For Sr2HfTiO6 (P4/mmm), I want to know at which strain along [001] under uniaxial stress the mean nearest-neighbour distance equals 2.132 Å to within 0.001 Å. I run Quantum ESPRESSO with PBEsol at a series of settings to find out. For this question I am limited to the settings -1.2, 0, +1.2 and +2.4 %, and I cannot place runs between them.

My first calculation was at +2.4 %. The result is 2.143 Å. The value so far was too high. Since stretching a crystal usually moves its atoms apart, I moved to 0 %, on the side this points to, and obtained 2.137 Å. From a straight line through the two most recent points, the target should be near -2.0 %. Running at -1.2 %, the closest available setting, gives 2.132 Å. Since this is within the tolerance, no further runs were needed.